### Search for the thickness of a film with (110) faces at which PbSe (rock salt) reaches a given ionisation energy

The search looks for the thickness of a film with (110) faces that brings the ionisation energy of PbSe (rock salt) to 5.145 eV within 0.010 eV, using HSE06 calculations in VASP. Geometries were relaxed with PBE in a preceding step. Only the settings 4.4, 8.8, 13.2 and 17.6 Å are available for runs.

Starting at 17.6 Å, the result is 5.059 eV. The first run used an end of the available range and gave a value below the target. Only settings on one side remain, so 13.2 Å is run next. It gives 5.087 eV. Since the last step fell short, the next run goes on to 4.4 Å and gives 5.256 eV. The target lies between the results at 4.4 Å and 13.2 Å, so the next run is at 8.8 Å, between them. It gives 5.149 eV. This meets the target 5.145 eV within the tolerance. The search ends here, after four runs.